Out of 14 crystals that contain tellurium, we want the one with a band gap of 3.284 eV, within 0.100 eV. Candidates are calculated in turn with SCAN+rVV10, using VASP.

The table shows the mean nearest-neighbour distance of every candidate, taken from earlier calculations.

| candidate | mean nearest-neighbour distance (Å) |
|---|---|
| In3AgSb2Te2 (P-4m2) | 2.79 |
| SiTe2 (CdI2 type) | 2.70 |
| Mg4Te3S (Cm) | 2.62 |
| CrTe2 (CdI2 type) | 2.69 |
| InGeTe3 (P-31m) | 2.63 |
| Cd4TeS3 (P-43m) | 2.59 |
| GaInTe3 (Cmc2_1) | 2.68 |
| CdTe (P3_121) | 2.83 |
| TeO2 (P4_12_12) | 1.90 |
| In2Bi2Te5S (Pm) | 2.86 |
| ScRhTe (half-Heusler) | 2.70 |
| Ga2Te5 (I4/m) | 2.70 |
| Hg2TeSe (I-42d) | 2.70 |
| VTe2 (CdI2 type) | 2.70 |

Earlier results for crystals that contain tellurium show that those with a larger mean nearest-neighbour distance mostly have a smaller band gap. We use this to choose the next candidate.

First up is GaInTe3, which gives 0.643 eV. That is too low, so the next pick has a smaller mean nearest-neighbour distance: TeO2, at 1.90 Å. It gives 3.267 eV. The search stops with this crystal, since it is the one we were looking for.